Choice of biaxial strain in the (0001) plane for a set density of CoCuSi4 (R-3m)

Which biaxial strain in the (0001) plane gives CoCuSi4 (R-3m) a density of 4.688 g/cm³? The tolerance is 0.010 g/cm³. Runs with PBEsol in VASP 6.6.1 settle this. Runs are available only at the following settings: 0, +1.5, +3 and +4.5 %.

At +1.5 % the result is 4.778 g/cm³.

It is known that stretching a crystal usually lowers its density. The value reached so far is too high. The next run therefore uses +3 %. Its result is 4.692 g/cm³. This lies within the tolerance, and the search ends.